Searching crystals of space group R3 for a target band gap

Here the aim was a band gap of 4.65 eV, within 0.10 eV, among 12 crystals of space group R3. Each candidate was calculated in turn at the optB88-vdW level in VASP. Prior to these calculations, all structures were relaxed with PBE. Already known for all candidates, the mean atomic mass is shown below.

```
candidate   mean atomic mass (u)
Sc3GaO6                     30.1
TaNbAg2O6                   58.6
Al3GaO6                     24.7
Li2TiWO6                    34.2
Li2HfWO6                    47.2
Li2ZrWO6                    38.5
Sc2RuBiO6                   49.6
NbVAg2O6                    45.6
AlGa2N3                     34.7
Li2WSnO6                    41.2
LuAl3O6                     35.2
TiAlRuBiO6                  48.1
```

Guided by earlier results for crystals of space group R3, candidates were chosen on the basis that a higher mean atomic mass mostly goes with a smaller band gap among them.

We began with NbVAg2O6, whose band gap comes out as 1.61 eV.

The result falls short of the target. Moving to a lower mean atomic mass, we calculated Al3GaO6 (24.7 u) and obtained 4.60 eV.

With this result within the tolerance, the crystal meets the target of 4.65 eV, and no further candidates were examined.